The task is to find a biaxial strain in the (100) plane for Hf2SiSnO8 (I-4m2). At that biaxial strain in the (100) plane, the minimum direct gap should be 3.52 eV, within 0.03 eV. Calculations with PBE in GPAW answer this. The settings at which a calculation may be performed are restricted to -2, -1, 0, +1 and +2 %.

At 0 %, the first run yields 3.38 eV. Too low so far. One point cannot show the trend. The next run is at -2 %, and it gives 3.62 eV. The last two runs give a straight line. That line hits the target at roughly -1.2 %. So the next run is at -1 %. It yields 3.50 eV. This is within the tolerance. The search ends here.